This memo describes a search among 15 crystals of space group C2/c for one with a volume per atom of 11.6 Å³, within 1.0 Å³. Candidates are calculated one by one with PBE in VASP. The table below lists the known mean atomic mass for each candidate.

| candidate | mean atomic mass (u) |
|---|---|
| Mo | 96 |
| SbO2 | 51 |
| InSbO2 | 67 |
| CdS2 | 59 |
| NbC2 | 39 |
| MgSnO2 | 44 |
| MoS2 | 53 |
| BeH2 | 4 |
| Br | 80 |
| I | 127 |
| W | 184 |
| SbP2 | 61 |
| VAl4N5 | 23 |
| Cu | 64 |
| NaMgSO4F | 20 |

Previous results for crystals of space group C2/c suggest that a higher mean atomic mass is mostly accompanied by a larger volume per atom. The next candidate is chosen on this basis.

Starting with I, the calculation yields a volume per atom of 51.3 Å³. Since the result exceeds the target, the next candidate should have a lower mean atomic mass. This is BeH2 (4 u), which gives 6.3 Å³. A straight line through the last two results puts the target at a mean atomic mass of about 18 u. Of the remaining candidates, NaMgSO4F comes nearest (20 u), and it gives 12.0 Å³. This is the crystal in question, and no further candidates are examined.